The biaxial strain in the (0001) plane at which GeSn3C2 (P6_3mc) reaches a target mean nearest-neighbour distance

We determine the biaxial strain in the (0001) plane for which the mean nearest-neighbour distance of GeSn3C2 (P6_3mc) equals 2.3041 Å within 0.0008 Å, and we do so by running PET-OMat-S calculations in UPET 0.3.1. For this question, the available settings are -2.25, -1.5, -0.75 and 0 %, and we cannot compute any values in between.

We begin with a run at 0 %, which gives 2.2910 Å.

I start at one end of the range, and the result falls short. This leaves settings on one side only. With −1.5 %, the value becomes 2.3045 Å.

Since the value is within the tolerance, the search ends.

An interpolation between the runs gives about −1.456 % as the setting for exactly 2.3041 Å.